### On the biaxial strain in its plane required for a prescribed work function of Zr2HfSnTe8 (single layer)

This section determines the biaxial strain in its plane at which the work function of Zr2HfSnTe8 (single layer) equals 5.345 eV to within 0.010 eV, using PBE calculations in Quantum ESPRESSO 7.5. The set of settings at which runs are possible is limited to -1.6, -0.8, 0, +0.8 and +1.6 %.

Starting at -0.8 %, the calculation returns 5.149 eV. As the result is too low and its dependence on the setting is not yet known, a second run follows at 0 %, which yields 5.214 eV.

From a linear estimate based on the last two runs, the target lies at about +1.61 %. The next run is therefore made at +1.6 %, the nearest available setting, and gives 5.338 eV. The result is within the tolerance, so the search is complete after three runs.